Searching crystals of three elements for a wanted Young's modulus

Goal: among 12 crystals of three elements, one with a Young's modulus of 201.7 GPa, within 6.0 GPa. I run PET-OMAD-S in UPET on the candidates one after the other. Earlier calculations give the following mean nearest-neighbour distances for the candidates:

```
candidate        mean nearest-neighbour distance (Å)
Cu8SbAs3 (Amm2)                                2.471
Al2AsP (Pmmm)                                  2.522
Ti4Ge3C (Pm)                                   2.193
AuPdSn (I4/mmm)                                2.742
Nb6SnPb (Pm-3)                                 2.691
WMoO6 (P4/nmm)                                 1.816
GaIn3Sb4 (P3m1)                                2.756
GaInSb2 (R-3m)                                 2.891
BaMoO4 (I4_1/a)                                1.934
Mg5Se4S (Immm)                                 2.673
Ti3Si5C8 (P-4)                                 1.921
LiBi6Se8 (R-3)                                 2.849
```

Previous results for crystals of three elements link a larger mean nearest-neighbour distance with a lower Young's modulus in most cases, and I choose the next candidate with that in mind.

Starting with LiBi6Se8, I get a Young's modulus of 34.8 GPa. Too low. I moved to WMoO6, whose mean nearest-neighbour distance is smaller (1.816 Å), and got 203.2 GPa. Close enough to 201.7 GPa. This is the one.